## Effective hole mass among crystals that contain calcium

Target: an effective hole mass of 1.214 mₑ, within 0.040 mₑ. Candidates: 12 crystals that contain calcium. Method: LDA in GPAW, one calculation at a time.

We start from known values. Earlier calculations give the following band gap for the candidates:

| candidate | structure | band gap (eV) |
|---|---|---|
| Ca2ZnWO6 | P2_1/c | 2.99 |
| Ca2ZnWO6 | I4/m | 2.92 |
| BaCaHf2O6 | P4mm | 3.37 |
| CaMgSe2 | P4/mmm | 1.23 |
| Ca2TaAlO6 | P4/mmm | 1.68 |
| Ca3PN | Pm-3m | 0.63 |
| Ca2AsBr | R-3m | 1.12 |
| BaCaScTaO6 | F-43m | 3.09 |
| Ca2Mg3CdSb4 | Cm | 0.54 |
| Ca2ZrPbO6 | P4/mmm | 2.37 |
| Ca2TiSnO6 | P4/mmm | 3.06 |
| Ca3ZnO4 | Pm-3m | 1.24 |

For crystals that contain calcium, a larger band gap mostly goes with a larger effective hole mass. We use this to pick the next candidate.

The first candidate is Ca2Mg3CdSb4. Its effective hole mass comes out at 0.191 mₑ. The last result is too low. So a crystal with a larger band gap is next: Ca2ZnWO6 (P2_1/c), with 2.99 eV. It gives 0.765 mₑ. Since the result is too low, the next candidate has a larger band gap. This is BaCaHf2O6, with 3.37 eV. Its result: 1.652 mₑ. Linear estimate from the last two results: a band gap of about 3.18 eV. The nearest remaining candidate is BaCaScTaO6 (3.09 eV). Result: 1.230 mₑ. This is the crystal that was sought.